Runs with PET-OMat-S+D3(BJ) in UPET are made on 11 point defects in crystals that contain tellurium, one candidate at a time, to find one with a defect formation energy of 1.946 eV to within 0.100 eV.

The table below gives the maximum shift of a host atom of every candidate, taken from earlier calculations.

```
candidate    crystal structure                                                                       defect  max. shift of a host atom (Å)
Zn3Hg3TeSe5               P3m1                           Se-on-Hg antisite (next to 4 Se), cell of 36 atoms                          1.258
ZnCdTeSe                   R3m                                          Cd-on-Zn antisite, cell of 28 atoms                          0.153
Sb4Te5Se                  R-3m                         Sb vacancy (next to 3 Se and 3 Te), cell of 29 atoms                          0.237
Sb2TeSe2                   R3m  Sb-on-Te antisite, +2% biaxial strain in the (0001) plane, cell of 35 atoms                          0.110
Ga8Te3Se3S2               P3m1                                   Ga vacancy (site 2 of 8), cell of 47 atoms                          0.958
Mo2TeSeS2                 P3m1                                          Se-on-Te antisite, cell of 24 atoms                          0.021
Sb2Te2Se                  R-3m  Te-on-Se antisite, +2% biaxial strain in the (0001) plane, cell of 35 atoms                          0.069
MgZnHg3Te5                Imm2                            Zn-on-Hg antisite (site 3 of 3), cell of 30 atoms                          0.187
ScSb3Te2Se4                R3m                                            Sc interstitial, cell of 31 atoms                          0.443
In4Te2SeS                 P3m1                                   Te vacancy (site 1 of 2), cell of 31 atoms                          0.385
Bi3SbTe6                     –                            Bi vacancy (site 3 of 3), sheet, cell of 19 atoms                          2.136
```

Previous results suggest that, for point defects in crystals that contain tellurium, the defect formation energy is mostly higher where the maximum shift of a host atom is larger. Candidates are picked with this in mind. Starting with the Sb-on-Te antisite in Sb2TeSe2: 0.488 eV. As the result is below the target, the next candidate should have a larger maximum shift of a host atom. The Ga vacancy in Ga8Te3Se3S2, at 0.958 Å, comes out at 1.621 eV. Linear estimate from the last two results: a maximum shift of a host atom of about 1.201 Å. The closest remaining candidate is the Se-on-Hg antisite in Zn3Hg3TeSe5, at 1.258 Å, which gives 1.063 eV. The Se-on-Hg antisite in Zn3Hg3TeSe5 does not follow the rule of thumb: its result is further from the target. Maximum shift of a host atom alone is not enough to guide the choice, and we go on. As the result is below the target, the next candidate should have a larger maximum shift of a host atom. The Bi vacancy in Bi3SbTe6, at 2.136 Å, comes out at 1.961 eV. This crystal meets the target of 1.946 eV, so no further candidates need checking.